GeBi3SbS7 (P3m1): choosing the biaxial strain in the (0001) plane to obtain a given minimum direct gap

We seek the biaxial strain in the (0001) plane at which GeBi3SbS7 (P3m1) attains a minimum direct gap of 0.65 eV, within 0.01 eV, using rev-vdW-DF2 calculations in VASP 6.6.1. Calculations are, however, available only at -3, -2, -1 and 0 %, so the answer must be drawn from these settings alone.

We begin at -1 %, which gives 0.57 eV. The result lies below the target, but one run cannot indicate the direction to move. A second run at -2 % gives 0.61 eV. A linear estimate from the last two points places the target near -3.0 %, so the next run is at -3 %, the closest setting available. It gives 0.65 eV. This falls within the tolerance, and the search concludes after three runs.